Search over biaxial strain in the (001) plane for a target density of TiN (rock salt)

The aim is a density of 5.570 g/cm³ for TiN (rock salt), within 0.030 g/cm³, and the biaxial strain in the (001) plane needed for it is determined by calculation (optB86b-vdW, VASP). The choice of setting is confined to -3, -1.5, 0, +1.5 and +3 %, as runs cannot be performed anywhere else.

A first run was made at −3 %, giving 5.704 g/cm³. The result so far is too high. Given that stretching a crystal usually lowers its density, the appropriate next setting is 0 %, and the value obtained with it is 5.434 g/cm³.

A straight line through the last two runs reaches the target at about −1.5 %. The nearest available setting, −1.5 %, was run next and gave 5.568 g/cm³. As the target is reached within the tolerance, the search is stopped. Three runs were made in all.